Target: a mean nearest-neighbour distance of 2.82 Å, within 0.04 Å, among 15 crystals of space group I-42d. Each candidate is calculated in turn with SevenNet-0 in SevenNet. For guidance, the table gives the already known mean atomic mass of every candidate.

\begin{tabular}{lr}
\hline
candidate & mean atomic mass (u) \\
\hline
MgGeN2 & 31.2 \\
ZnSiAs2 & 60.8 \\
BeGeN2 & 27.4 \\
MnCdSe2 & 81.3 \\
ZnGeAs2 & 72.0 \\
BeSnP2 & 47.4 \\
GaBAs2 & 57.6 \\
MgSnAs2 & 73.2 \\
CaLa2S4 & 63.7 \\
Al2GeSe & 51.4 \\
SiSn3 & 96.1 \\
InCuSe2 & 84.1 \\
MgSiAs2 & 50.6 \\
KInSe2 & 78.0 \\
MgSiP2 & 28.6 \\
\hline
\end{tabular}

Among crystals of space group I-42d, a higher mean atomic mass has mostly gone with a larger mean nearest-neighbour distance in earlier results, and the search uses this as a guide. MnCdSe2 was calculated first and gives 2.59 Å. That is too low, so a crystal with a higher mean atomic mass is next: SiSn3, with a mean atomic mass of 96.1 u. It gives 2.83 Å. Since this crystal fits, the search stops after two runs.